**Lattice parameter b of HfTi2NbSi4 (Pmmm) as a function of pressure**

Target: lattice parameter b of HfTi2NbSi4 (Pmmm) at 4.33 Å ± 0.01 Å. Variable: pressure. Method PBEsol, program SIESTA. Runs are available only at 0, 2.5, 5 and 7.5 GPa.

The first calculation, at 0 GPa, gives 4.45 Å.

5 GPa was chosen next because pressure usually shortens the lattice parameters and the value so far is too high. It gives 4.36 Å.

Estimate by straight line: 6.7 GPa. Next run at 7.5 GPa: 4.32 Å.

That meets the tolerance. No further runs needed.